### What pressure gives ZnSiN2 (P3m1) the density we are after

To find the pressure at which ZnSiN2 (P3m1) has a density of 4.919 g/cm³ (within 0.007 g/cm³), I did a series of PBEsol runs with VASP 6.6.1. The calculations can only be run at 0, 1.5, 3 and 4.5 GPa.

A first calculation at 0 GPa came out at 4.825 g/cm³. Because pressure raises the density, a value that is too low tells you which side of the range to search. I therefore went to 3 GPa and got 4.902 g/cm³. The last step helped but fell short, so the next run went further, to 4.5 GPa. The result was 4.939 g/cm³. So the search ends without a match. The target, 4.919 g/cm³, falls between the results for the neighbouring settings 3 GPa and 4.5 GPa, and neither is within the tolerance. The closest result is 4.902 g/cm³, for 3 GPa. On a straight line between the two, the target would be met at about 3.7 GPa.